The aim is to locate the pressure for which YSe (rock salt) has a volume per atom of 23.748 Å³, accurate to 0.020 Å³, and SevenNet 0.13.0 calculations at the SevenNet-l3i5 level serve this purpose. It should be kept in mind that the available settings are limited to 0, 0.5, 1 and 1.5 GPa.

At 1 GPa, the initial calculation yields 23.890 Å³. The result so far was too high, and since pressure lowers the volume per atom, the next run used 1.5 GPa, which gave 23.746 Å³.

This lies within the tolerance, and the search ended there. Interpolated between the runs, the setting for a value of precisely 23.748 Å³ is about 1.493 GPa.